Setting the density of AlGaIn2O6 (Cm) by strain along [100] under uniaxial stress

Calculations with MACE-MPA-0 in MACE are used to locate the strain along [100] under uniaxial stress at which the density of AlGaIn2O6 (Cm) equals 5.815 g/cm³ to within 0.005 g/cm³. Runs are available only at -2.4, -1.2, 0, +1.2 and +2.4 %.

We begin at 0 % and obtain 5.838 g/cm³. The result so far is too high. Since stretching a crystal usually lowers its density, the next run uses +1.2 %, which gives 5.814 g/cm³. This is within the tolerance, and the search ends.